At what biaxial strain in the (10-10) plane does the mean nearest-neighbour distance of NaNbS2 (P6_3/mmc) come to 2.563 Å, within 0.003 Å? To answer this, we carried out PBE calculations with VASP 6.6.1. Runs could be performed only at -3.6, -2.4, -1.2 and 0 %.

The first run, at -2.4 %, gives 2.556 Å.

At this point the value is too low. It is known that stretching a crystal usually moves its atoms apart. Following this, we chose -1.2 %, which gives 2.572 Å. The search ends without a setting that satisfies the tolerance. Although the target of 2.563 Å falls between the results at -2.4 % and -1.2 %, both miss it by more than the tolerance. The nearer result is that of -2.4 %, at 2.556 Å, and interpolating linearly gives about -1.9 %.